Screening crystals of two elements for a chosen volume per atom

Goal: find, among 10 crystals of two elements, one with a volume per atom of 15.02 Å³ (±0.50 Å³). Each candidate is calculated in turn with AM05 in VASP.

Each candidate's mean atomic mass is known in advance:

| candidate | structure | mean atomic mass (u) |
|---|---|---|
| YAu | CsCl type | 142.9 |
| SiGe3 | P3m1 | 61.5 |
| YZn | CsCl type | 77.1 |
| PbSe | rock salt | 143.1 |
| LaIn2 | Imma | 122.8 |
| Ti3Ag | I4/mmm | 62.9 |
| TiMo3 | Fm-3m | 83.9 |
| Na2Se | antifluorite | 41.7 |
| PtSn2 | fluorite | 144.2 |
| Li7Ge2 | Cmmm | 21.5 |

Going by past results for crystals of two elements, those with a higher mean atomic mass mostly show a larger volume per atom, and the candidate is chosen accordingly.

First up: SiGe3, giving 22.29 Å³. Above the target. A lower mean atomic mass is tried with Li7Ge2 (21.5 u), which gives 15.09 Å³. It matches 15.02 Å³, which ends the search after two runs.